The question is which thickness of a film with (100) faces brings the mean nearest-neighbour distance of Ti2N (rutile) to 2.045 Å within 0.002 Å. I calculate this with PBE in VASP. I can give results for 5, 7.4, 9.9 and 12.4 Å only, since these are the settings at which runs are possible.

My first run is at 12.4 Å and yields 2.059 Å. At the extreme setting used first, the computed value is too high. The remaining settings lie on a single side, and 7.4 Å is taken next. It gives 2.045 Å. This result is within the tolerance, which ends the search after two runs.